We search 9 crystals that contain boron for one with an effective electron mass of 0.34 mₑ. A deviation of up to 0.02 mₑ is accepted. Each candidate is calculated in turn with rev-vdW-DF2 in VASP.

For each candidate, earlier calculations provide the minimum direct gap. The table collects these values.

```
candidate,minimum direct gap (eV)
AlBAsN (R3m),0.6
AlB4PN4 (Cm),1.3
B2SbN3 (P6_3/mcm),0.6
YAlBN3 (P3m1),1.0
GaB2N3 (C2/m),2.4
GaB3N4 (C2/m),1.8
GaBN2 (Aem2),3.2
AlB5P3N3 (P-6m2),0.6
B3AsN2 (R32),1.6
```

Earlier results for crystals that contain boron show a pattern. Those with a larger minimum direct gap mostly have a larger effective electron mass. This guides our choice among them.

1. The first candidate is GaB2N3. Its effective electron mass comes out at 0.60 mₑ.
2. The value lies above the target. So the next candidate should have a smaller minimum direct gap. We take YAlBN3, whose minimum direct gap is 1.0 eV. The result is 0.61 mₑ.
3. The result for YAlBN3 is further from the target than before. This runs against the rule of thumb. Other factors besides the minimum direct gap play a part. The search continues. Since the result is too high, the next candidate has a smaller minimum direct gap. It is AlBAsN, whose minimum direct gap is 0.6 eV. The calculation gives 0.35 mₑ.

The result lies within the tolerance. So this is the crystal sought.